At which biaxial strain in the (10-10) plane does the band gap of SiBPN4 (R3) reach 3.8 eV, give or take 0.1 eV? Calculations with optPBE-vdW in VASP can answer that. Runs are possible at 0, +1.5, +3 and +4.5 %, and at no other settings.

We start at +1.5 % and get 4.1 eV.

That lies above the target. To see which way to go, a second run is made at +4.5 %, and it gives 3.8 eV. With this result inside the tolerance, the search is complete after two runs.